### Screening crystals of space group Pmc2_1 by volume per atom

Which of 9 crystals of space group Pmc2_1 has a volume per atom of 16.0 Å³, within 0.2 Å³? Candidates are calculated one at a time with MACE-MPA-0 using MACE.

Each candidate has a known mean atomic mass. These values are listed here.

```
candidate,mean atomic mass (u)
MgZnO2,30
VIrSi2,75
HfSiO4,45
HfTiSi2,71
GaAlN2,31
BiSbTe3,143
AlGaPN,35
CoCuSi2,45
AlBAsN,32
```

The choice of candidate relies on earlier results for crystals of space group Pmc2_1. In those results, the volume per atom is mostly larger where the mean atomic mass is higher. First, CoCuSi2 is calculated. It gives 12.3 Å³. The last result is too low. A higher mean atomic mass should help, so HfTiSi2 (71 u) is calculated. It gives 16.0 Å³. The search is complete after two runs. This crystal meets the target.